Tuning the band gap of SnO2 (rutile) by thickness of a film with (100) faces

To find the thickness of a film with (100) faces that brings the band gap of SnO2 (rutile) to 1.227 eV (within 0.020 eV), a series of PBE calculations was run in CP2K 2026.2. Only the following settings can be checked: 7.2, 9.7, 12.1 and 14.5 Å.

At 9.7 Å, the starting point, the result is 1.087 eV.

A second point is needed to find the direction, as the value is too low. At 12.1 Å it is 0.944 eV.

Wrong direction. Moving to 7.2 Å, on the other side, gives 1.231 eV.

That is within tolerance of the target, so the search stops here.